At which strain along [100] under uniaxial stress does the volume per atom of Ge3SnTe4 (C2/m) reach 26.45 Å³, within 0.02 Å³? Calculations with LDA in CP2K 2026.2 are used to find out. The available settings are limited to -3.6, -2.4, -1.2 and 0 %.

The first run, at 0 %, gives 26.74 Å³.
The current value is too high. It is known that stretching a crystal usually gives it more volume, so -1.2 % is the sensible next setting. It gives 26.59 Å³.
The last two runs, joined by a straight line, suggest about -2.3 %. At -2.4 %, the nearest setting on offer, the result is 26.46 Å³.
This is close enough to 26.45 Å³, and the search ends.